Calculations with PBEsol in Quantum ESPRESSO 7.5 locate the strain along [111] under uniaxial stress that brings the uniaxial stress of GaP (zinc blende) to 1.743 GPa, within 0.300 GPa. Results are available solely for -2, -1, +1 and +2 %.

Run one, at −2 %, gives −3.239 GPa. It is known that more stretching needs more tensile stress. As the value obtained so far is too low, −1 % is chosen next and yields −1.607 GPa. By a straight line through the two latest runs, the target lies at about +1.1 %, so +1 % is next, giving 1.596 GPa. The result matches the target of 1.743 GPa within the tolerance, so the search ends after three runs.